We want to find, among 9 crystals of space group P-3m1, a crystal with a Fermi velocity of 4.21 ×10⁵ m/s, allowing 0.20 ×10⁵ m/s either way. The Fermi velocity is calculated one candidate after another with r2SCAN in VASP. Before these calculations, the structures were relaxed with PBE, a different method.

The mean atomic mass is already known for every candidate and is listed in the table below.

| candidate | mean atomic mass (u) |
|---|---|
| NiPtSn2 | 122.80 |
| NiPtTe2 | 127.24 |
| ScNbTe2 | 98.27 |
| CuAuSn2 | 124.48 |
| CoNiAs2 | 66.87 |
| MnCrSb2 | 87.61 |
| TaMoN2 | 76.23 |
| VCrAs2 | 63.20 |
| NbMnP2 | 52.45 |

Among crystals of space group P-3m1, earlier results show that a higher mean atomic mass mostly goes with a higher Fermi velocity. This trend helps us decide which candidate to try next.

For NiPtSn2, our first candidate, the result is 8.55 ×10⁵ m/s.

The value lies above the target, so the next candidate should have a lower mean atomic mass. We take CoNiAs2, with 66.87 u, and obtain 4.52 ×10⁵ m/s.

The straight line through the two latest results meets the target at a mean atomic mass of about 62.57 u. Among the remaining crystals VCrAs2, with 63.20 u, is closest, and its result is 3.67 ×10⁵ m/s.

We now check whether any candidate remains worth computing. The results collected so far, interpreted through the rule that guided the search, indicate that the wanted crystal has a mean atomic mass between 63.20 u and 66.87 u. Among the untried candidates there is none with a mean atomic mass in that range, so the search for 4.21 ×10⁵ m/s ends here after three runs. The closest value we reached was 4.52 ×10⁵ m/s, belonging to CoNiAs2.